Task: find the share of Zn replaced by Mn at which the lattice parameter b of ZnCdO2 (Cm) reaches 3.45 Å, within 0.01 Å. Calculations use PET-OMat-S in UPET. We can run at 0, 33.3, 66.7 and 100 % and at no other setting.

We begin at 66.7 % and get 3.52 Å. That is too high. One run does not show which way to go, so a second run is made at 0 %. It gives 3.45 Å. That meets the target of 3.45 Å within the tolerance. No further runs are needed.